This search examines 8 crystals of space group P6_3mc for a linear thermal expansion coefficient at 300 K of 16.18 ×10⁻⁶/K, with a tolerance of 0.70 ×10⁻⁶/K. Each candidate is calculated individually with PET-OMAD-S, using UPET. The shear modulus of each candidate is known from earlier calculations and is listed below.

| candidate | shear modulus (GPa) |
|---|---|
| NaSnN | 40.61 |
| NaSnP | 17.93 |
| SiC | 175.84 |
| ZnS | 34.27 |
| KSnP | 17.40 |
| KSnSb | 12.64 |
| KSnBi | 11.04 |
| KSnAs | 15.34 |

The choice of candidates is guided by earlier results for crystals of space group P6_3mc, in which a higher shear modulus mostly accompanies a smaller linear thermal expansion coefficient at 300 K. For KSnBi, the first candidate, the linear thermal expansion coefficient at 300 K comes out as 20.85 ×10⁻⁶/K. As the result exceeds the target, the next candidate should have a higher shear modulus. NaSnN, at 40.61 GPa, is chosen and yields 15.74 ×10⁻⁶/K. This crystal therefore meets the target of 16.18 ×10⁻⁶/K, and the search concludes after two runs.